Target bulk modulus of GaSb (zinc blende): determination of the share of Sb replaced by As

At which share of Sb replaced by As does the bulk modulus of GaSb (zinc blende) reach 63.82 GPa, within 0.90 GPa? Calculations with PBEsol in VASP answer this. Settings other than 0, 25, 50, 75 and 100 % are not available.

At 100 %, the first result is 69.15 GPa.
With the first run at an extreme setting giving too high a value, the search can continue on one side only. It continues with 75 %, which gives 63.77 GPa.
The result is within the tolerance, so the search stops here, after two runs.